Finding the shear strain between [001] and [110] that gives ZnTe (zinc blende) a target mean nearest-neighbour distance

For ZnTe (zinc blende), the shear strain between [001] and [110] is varied until the mean nearest-neighbour distance reaches 2.628 Å within 0.001 Å. All runs use r2SCAN in the unnamed plane-wave code. The set of permitted settings is limited to 0, +2.25, +4.5 and +6.75 %.

Starting at 0 %, the run returns 2.647 Å. With the first run at an end of the range and its value too high, only one direction is left to explore. The workflow continues with +4.5 %: 2.628 Å. This value is close enough to the target, and the search stops here.